Screening crystals that contain iodine by their minimum direct gap

Our goal is a minimum direct gap of 2.678 eV, within 0.090 eV, and the candidates are 8 crystals that contain iodine. Each is calculated separately with WC using Quantum ESPRESSO 7.5. The volume per atom of every candidate is already known from earlier calculations, as the following table shows.

\begin{tabular}{lr}
\hline
candidate & volume per atom (Å³) \\
\hline
KI (rock salt) & 43.588 \\
NaAgIBr (R3m) & 27.290 \\
CsBaI3 (Pnma) & 48.313 \\
CsPbI3 (Pnma) & 43.768 \\
In4I2BrCl (Cm) & 32.012 \\
La2I3Br3 (P-6) & 33.824 \\
CsI (rock salt) & 56.307 \\
BaSrIN (R3m) & 28.315 \\
\hline
\end{tabular}

Earlier results for crystals that contain iodine show that those with a larger volume per atom mostly have a larger minimum direct gap as well. This trend guides the choice of which candidate to try next.

The first candidate is KI, and its minimum direct gap comes out as 3.867 eV.

Because the last value is too high, the next candidate should have a smaller volume per atom. La2I3Br3, at 33.824 Å³, is chosen and yields 2.658 eV.

Because this result meets the target of 2.678 eV within the tolerance, this crystal is the one the search was after.